Which of 11 crystals of two elements has a minimum direct gap of 5.4 eV, within 0.2 eV? The minimum direct gap is calculated for one candidate at a time with PBE0@PBE in GPAW. Before these calculations, the structures were relaxed with PBE+D3(BJ). The known mean atomic masses of the candidates are as follows.

| candidate | mean atomic mass (u) |
|---|---|
| PbI2 (P3m1) | 154 |
| Bi2Te3 (R-3m) | 160 |
| PdBr2 (C2/c) | 89 |
| HfS2 (CdI2 type) | 81 |
| HfCl4 (P2/c) | 64 |
| Sb2Se3 (Pnma) | 96 |
| HgSe (P3_221) | 140 |
| Nb2O5 (C2/c) | 38 |
| GaS (R-3m) | 51 |
| SiC3 (Pmm2) | 16 |
| Bi2S3 (R-3m) | 103 |

Within crystals of two elements, earlier work shows that a smaller minimum direct gap is mostly found together with a higher mean atomic mass, and candidates are chosen accordingly.

The first calculation, for HgSe, yields 1.7 eV.

With the result below the target, Nb2O5 follows, having a mean atomic mass of 38 u, which is lower. Its result is 5.4 eV.

With the target of 5.4 eV met within the tolerance, the search ends here, after two runs, with this crystal.